**Minimum optical phonon frequency of Si5GeN8 (R-3m) as a function of biaxial strain in the (0001) plane**

Task: find the biaxial strain in the (0001) plane at which Si5GeN8 (R-3m) has a minimum optical phonon frequency of 212 cm⁻¹, give or take 1 cm⁻¹. Each run uses PBEsol in VASP. Only a fixed set of settings is allowed: -1.5, -0.75, 0, +0.75 and +1.5 %.

Run one, at −0.75 %, returns 224 cm⁻¹. That is too high. One run cannot show which way to go, so we try a second setting, at 0 %. It gives 220 cm⁻¹. A linear estimate from the last two points puts the target near +1.50 %. We run at +1.5 %, the closest setting on offer, and get 212 cm⁻¹. That is close enough to 212 cm⁻¹. The search stops after three runs.